Li2Se (antifluorite): finding the biaxial strain in the plane normal to [001] that gives a target pressure

This section finds the biaxial strain in the plane normal to [001] that gives Li2Se (antifluorite) a pressure of -1.34 GPa, within 0.08 GPa. All runs used PBE as implemented in the unnamed code. Only -3, -2.5, -2, -1.5, -1, +0.5, +1.5, +2.5 and +3 % are available as settings for the runs.

We started at +2.5 %. This gives -1.17 GPa. The current result is too high. Because stretching a crystal lowers the pressure in it, the search moved to +3 %, which gave -1.38 GPa. This meets the target within the tolerance. The search required two runs. The exact value of -1.34 GPa corresponds to about +2.905 %, interpolated between the runs.